Goal: find which of 9 crystals of space group P-3m1 that contain silicon has a density of 3.3 g/cm³, within 0.1 g/cm³. We calculate the density one candidate at a time with PBE in VASP 6.6.1.

Known mean atomic mass values for the candidates:

| candidate | mean atomic mass (u) |
|---|---|
| Si4C | 24.87 |
| V3Si2 | 41.80 |
| MgSi2N2 | 21.70 |
| SiSb | 74.92 |
| Ca5Si2S2 | 35.63 |
| RuSi6 | 38.51 |
| TaSi5B2 | 42.87 |
| Y2Si2F | 50.60 |
| Si3Sn2 | 64.33 |

Among crystals of space group P-3m1 that contain silicon, a higher mean atomic mass mostly goes with a higher density in earlier results. We use that to guide the choice.

Starting with V3Si2: 4.7 g/cm³.

Since the value exceeds the target, the next candidate is MgSi2N2, whose mean atomic mass is lower at 21.70 u. Its result is 2.6 g/cm³.

The linear estimate points to a mean atomic mass of about 28.40 u. Closest among the rest is Si4C, with 24.87 u. Result: 3.3 g/cm³.

So this crystal is the one the search was after. Done after three runs.